At which biaxial strain in the (001) plane does the in-plane stress of CdCu2GeSe4 (I-42m) reach -1.5 GPa, within 0.1 GPa? This is answered here by calculations with r2SCAN in VASP. For reference, the available settings are -2, -1, +1 and +2 %, and no others.

At +1 %, the first calculation yields 0.7 GPa.

A value that is too high calls for a change of setting, and more stretching needs more tensile stress. The next choice is -2 %, with a result of -1.5 GPa. The value is now close enough to -1.5 GPa, and the search ends after two runs.